Task: among 13 crystals that contain carbon, identify one whose bulk modulus is 63.73 GPa to within 10.00 GPa. The bulk modulus is obtained with MACE-MPA-0 calculations in MACE, one crystal at a time. For reference, earlier calculations provide the volume per atom of every candidate:

<table>
<tr><th>candidate</th><th>volume per atom (Å³)</th></tr>
<tr><td>Hf3Ti2C5 (Immm)</td><td>11.732</td></tr>
<tr><td>TiTa2NbV2C4 (Pm)</td><td>11.887</td></tr>
<tr><td>VW4C5 (P-6m2)</td><td>10.075</td></tr>
<tr><td>Hf7TaC5 (Cm)</td><td>14.887</td></tr>
<tr><td>SnC (P6_3mc)</td><td>16.150</td></tr>
<tr><td>Ta2VC3 (Immm)</td><td>10.564</td></tr>
<tr><td>TaNb4VC2N4 (Cm)</td><td>10.834</td></tr>
<tr><td>RuMoSiC (P3m1)</td><td>11.923</td></tr>
<tr><td>CaC2 (I4/mmm)</td><td>16.363</td></tr>
<tr><td>Nb3Si4Ge2C5 (Cm)</td><td>12.683</td></tr>
<tr><td>Ta3WC4 (Pm-3m)</td><td>10.976</td></tr>
<tr><td>Cd2Co3Ni3C2 (P4mm)</td><td>11.380</td></tr>
<tr><td>Si3GeC2 (I-4m2)</td><td>13.312</td></tr>
</table>

For crystals that contain carbon, earlier results show the bulk modulus is mostly lower where the volume per atom is larger. That points the way. The calculation for VW4C5, taken first, gives 460.40 GPa. Too high. We therefore take CaC2, whose volume per atom is larger (16.363 Å³), and obtain 64.76 GPa. The result agrees with the target of 63.73 GPa within the tolerance, so this is the crystal sought.